G0W0@PBE calculations in VASP, one candidate at a time, seek a minimum direct gap of 4.114 eV (within 0.100 eV) among 10 crystals that contain silicon. Structures had been relaxed with PBE+D3(BJ) before these calculations.

The mean atomic mass of each candidate is already known:

| candidate | structure | mean atomic mass (u) |
|---|---|---|
| SiS2 | Ibam | 30.74 |
| SiGeN2 | P3m1 | 32.18 |
| SiGeS4 | P-4m2 | 38.16 |
| SiPbP2 | R3m | 74.31 |
| SiAsCl | Ima2 | 46.15 |
| SiS2 | P2_1/c | 30.74 |
| MgSiN2 | R3m | 20.10 |
| SiCO4 | Cmmm | 17.35 |
| SiSe2 | CdI2 type | 62.01 |
| SiSeS | P3m1 | 46.37 |

Earlier results for crystals that contain silicon show that a higher mean atomic mass mostly goes with a smaller minimum direct gap. This guides the choice among the candidates. For SiPbP2, the first candidate, the minimum direct gap is 1.720 eV. Too low, hence a lower mean atomic mass. SiGeS4, at 38.16 u, gives 2.973 eV. This is too low, so a crystal with a lower mean atomic mass comes next: SiCO4, with 17.35 u. It gives 4.139 eV. This crystal meets the target 4.114 eV within the tolerance and ends the search after three runs.